The thickness of a hydrogen-capped film with (100) faces at which SiGe2Sn (Pmn2_1) attains a band gap of 1.66 eV, within 0.05 eV, is sought through calculations with r2SCAN in the unnamed code. Results are available solely for 4.1, 6.2, 8.2 and 10.3 Å.

At 10.3 Å the result is 1.19 eV.

Since the result at the extreme setting was already too low, the search continues on the one remaining side with 8.2 Å, which gives 1.36 eV.

Continuing in the same direction to 6.2 Å gives 1.64 eV.

This meets the target of 1.66 eV: at 6.2 Å the value is 1.64 eV, after three runs.

A complete list of the runs, in the order made, follows.

```
thickness (Å)	band gap (eV)
10.3	1.19
8.2	1.36
6.2	1.64
```